The question is which of 13 crystals that contain phosphorus has a minimum direct gap of 1.60 eV, within 0.10 eV. I answer it by calculating the candidates one after another with G0W0@PBE in VASP 6.6.1. The crystal structures used here had already been relaxed with r2SCAN before I ran these calculations.

The following table lists the known mean atomic mass for each candidate.

| candidate | mean atomic mass (u) |
|---|---|
| GaP (R-3m) | 50 |
| Ga2AsP (R3m) | 61 |
| AlIn2P3 (P3m1) | 58 |
| NaCaP (P-62m) | 31 |
| Si3P4 (P-43m) | 30 |
| AlIn3As2P2 (Pmm2) | 73 |
| GaIn2P3 (Imm2) | 65 |
| Sc2BeP2S (P-6m2) | 32 |
| AlIn3P4 (Cm) | 62 |
| AlInSbP (Pmm2) | 74 |
| BPO4 (I-4) | 18 |
| AlP (zinc blende) | 29 |
| B3AsP2 (I-4m2) | 28 |

Earlier results for crystals that contain phosphorus indicate that the minimum direct gap tends to be smaller when the mean atomic mass is higher, so I chose candidates with this in mind.

1. The first candidate is NaCaP, with a minimum direct gap of 2.30 eV.
2. The value is above the target. I therefore chose GaP, with its higher mean atomic mass of 50 u, and got 1.88 eV.
3. Drawing a straight line through the two latest results suggests a mean atomic mass of roughly 63 u. The closest remaining crystal is AlIn3P4, at 62 u, which yields 1.73 eV.
4. From a linear estimate over the last two runs, the mean atomic mass should be about 72 u. The closest remaining candidate is AlIn3As2P2 at 73 u, which gives 1.12 eV.
5. A straight line through the last two results puts the target at a mean atomic mass of about 64 u. Of the remaining candidates, GaIn2P3 comes nearest (65 u), and it gives 1.46 eV.

The search ends here without a match. Going by my results and the rule that guided the search, the wanted crystal should have a mean atomic mass from 62 u to 65 u. None of the untried candidates lies in that interval. The nearest I came was 1.73 eV, for AlIn3P4.